The objective was an effective electron mass of 0.51 mₑ, within 0.02 mₑ, from one of 8 crystals of space group Cm. Candidates were calculated one after another in SIESTA 5.4.2 with PBEsol+D3. Before these calculations, all structures were relaxed with PBE.

Earlier calculations had given the following values of band gap for the candidates.

```
candidate   band gap (eV)
SiGeSN2             2.796
AlGa3O6             2.279
Al4In2As5P          1.167
Si2Ge2SN4O          3.266
Al3Ga2Sb5           0.581
Al2B4P5N            0.896
Al2Ga2P3N           0.915
Na2Bi2TeS3          1.102
```

Earlier results for crystals of space group Cm showed that those with a larger band gap mostly had a larger effective electron mass. This trend was used to choose the next candidate.

Al2Ga2P3N was calculated first. Its effective electron mass came out at 0.20 mₑ. The value was below the target. SiGeSN2 followed, with a larger band gap of 2.796 eV, and yielded 0.52 mₑ. This crystal fulfilled the target, 0.51 mₑ, and the search ended after two runs.